The task was to find the strain along [11-20] under uniaxial stress at which the density of VWN2 (P6_3/mmc) reached 11.46 g/cm³, within 0.01 g/cm³. This was answered with calculations using PBE in VASP 6.6.1. Runs were limited to 0, +1.2, +2.4 and +3.6 %, and the answer was sought among these settings only.

A first run was made at 0 %. It gave 11.55 g/cm³.

The value at that point was too high. Since stretching a crystal usually lowers its density, the next run used +2.4 %, which gave 11.38 g/cm³.

From the last two runs, a linear estimate placed the target near +1.3 %. We used the closest available setting, +1.2 %, and obtained 11.46 g/cm³.

That result was close enough to 11.46 g/cm³, so the search stopped after three runs.